Which of 10 crystals of space group C2 has a band gap of 7.498 eV, within 0.100 eV? The band gap is calculated with PBE0 in VASP, one candidate at a time. All structures were first relaxed with PBEsol. Only then were the listed properties calculated, with a different method.

The mean atomic mass of each candidate is already known and is listed in the table below.

| candidate | mean atomic mass (u) |
|---|---|
| LaYAg2W4O16 | 59.8 |
| TiGe2O6 | 32.1 |
| LiAl4Cu3O8 | 27.1 |
| ScInSi2O7 | 29.8 |
| YScSi2O7 | 27.5 |
| ScAlSi2O7 | 21.8 |
| ScGaSi2O7 | 25.7 |
| BaSrC4S4N4 | 32.7 |
| SiO2 | 20.0 |
| In2B3N5 | 33.2 |

To choose among the candidates, we use what earlier results for crystals of space group C2 show: a higher mean atomic mass mostly comes with a smaller band gap.

We begin with SiO2. Its band gap comes out as 8.299 eV. Because this is too high, we try ScGaSi2O7, which has a higher mean atomic mass (25.7 u), and obtain 6.860 eV. A linear estimate from the last two results places the target near a mean atomic mass of 23.2 u. The closest remaining candidate is ScAlSi2O7, at 21.8 u. It gives 7.483 eV. That is within the tolerance of the target, and this crystal is the one we wanted.